At which biaxial strain in the (001) plane does TaNbC (P2/m) have a strain normal to the plane of -0.8 %? A deviation of up to 0.1 % is accepted. The search uses PET-OMat-S calculations run in UPET. Runs are possible only at the following settings: -1, -0.5, +0.5 and +1 %.

The first run is made at -0.5 %. It gives 0.4 %. The last result was too high. It follows from physics that a crystal that is stretched in a plane usually gets thinner across it. The search accordingly proceeds to +1 %. The run gives -0.7 %. This lies within the tolerance. The search ends after two runs.